# The strain along [010] under uniaxial stress required for a given density of CoNi3Si8 (Cmmm)

Calculations with PET-MAD-S 1.6 in UPET are used to find the strain along [010] under uniaxial stress at which the density of CoNi3Si8 (Cmmm) comes to 4.93 g/cm³, allowing a deviation of 0.01 g/cm³. Calculations can be performed only at the following settings: 0, +1.5, +3 and +4.5 %.

The first run, at 0 %, gives 5.00 g/cm³. The next run uses +3 % and gives 4.94 g/cm³. This setting was chosen because the value so far was too high, and stretching a crystal usually lowers its density. The deviation from the target is within the tolerance, and the search ends here.